Search over share of Mg replaced by Cd for a chosen lattice parameter a of MgZnS2 (P3m1)

I looked for the share of Mg replaced by Cd that gives MgZnS2 (P3m1) a lattice parameter a of 3.893 Å, allowing 0.002 Å either way. The calculations use PBEsol in VASP. The available runs cover 0, 33.3, 66.7 and 100 % and nothing in between.

At 66.7 % the result is 3.917 Å. That is too high, and one run does not tell me which way to go, so I try 33.3 % next. It gives 3.901 Å. The value moved toward the target but not enough, so I try 0 %, further along. It gives 3.892 Å. That is within the tolerance, so I ended the search here after three runs.